The question is at which biaxial strain in the (001) plane the band gap of In2Ge2O7 (Fd-3m) reaches 1.639 eV, within 0.030 eV. Calculations with r2SCAN in GPAW answer it. Calculations are available only at -2, -1, 0, +1 and +2 %, so the answer must be chosen from these settings.

The first run, at 0 %, gives 2.010 eV. With the value above the target and no slope available from one run, a second run is made at +1 %, giving 1.836 eV. A straight line through the last two runs reaches the target near +2.1 %. The nearest available setting, +2 %, gives 1.649 eV. This meets the target of 1.639 eV within the tolerance, and no further runs are needed.